Adjusting the biaxial strain in the (100) plane to reach a target volume per atom in HfWO5 (Cm)

The question was at which biaxial strain in the (100) plane the volume per atom of HfWO5 (Cm) comes to 14.15 Å³, within 0.02 Å³. I answered it by calculations with PET-OMAD-S in UPET. The calculations can only be carried out at -0.5, 0, +0.5 and +1 %, so the answer is limited to these settings.

A first run at -0.5 % gave a value of 14.04 Å³. It is known that stretching a crystal usually gives it more volume. As the value was too low, the next run used 0 %, and the result was 14.10 Å³.

Drawing a straight line through the last two results, one arrives at about +0.42 %. The closest setting available is +0.5 %, and it gave 14.19 Å³. Neither 0 % nor +0.5 % gives a result within the tolerance, although these two settings are neighbours and their results lie on either side of 14.15 Å³. Of the two, +0.5 % comes closest with 14.19 Å³. Interpolating linearly between them would put 14.15 Å³ at about +0.28 %.

For completeness, the table below gives every run, in the order in which it was carried out.

| strain (%) | volume per atom (Å³) |
|---|---|
| -0.5 | 14.04 |
| 0 | 14.10 |
| 0.5 | 14.19 |